What pressure brings the minimum direct gap of WO3 (ReO3 type) to 1.715 eV? We accept anything within 0.005 eV and find it with PBEsol calculations in VASP. Keep in mind that runs are possible only at 0, 5, 10 and 20 GPa, and at no other setting.

We begin at 0 GPa, which gives 1.612 eV. Starting at the edge of the available settings gave a value below what we want. Nothing lies past that edge, so the search can only continue inward, with 5 GPa. That run gives 1.644 eV. If we draw a straight line through the last two points, it hits the target near 16.1 GPa. So we run at 20 GPa, the closest available setting, and get 1.713 eV. That is within the tolerance, and the search stops after three runs.